The aim is to find the biaxial strain in the (0001) plane at which the Fermi velocity of Mg (hcp) equals 10.267 ×10⁵ m/s to within 0.020 ×10⁵ m/s. Calculations were performed with LDA in VASP. Calculations are available only at 0, +1, +2 and +3 %.

Starting at 0 %, the calculation gives 10.486 ×10⁵ m/s.

A value that is too high at the very end of the range leaves only the settings on one side to be tried, and the search accordingly moved to +1 %, where the result was 10.393 ×10⁵ m/s.

From a straight line through the previous two runs, the target is expected at about +2.4 %. The next run was therefore made at +2 % and gives 10.271 ×10⁵ m/s.

This is within the tolerance, and the search ends after three runs.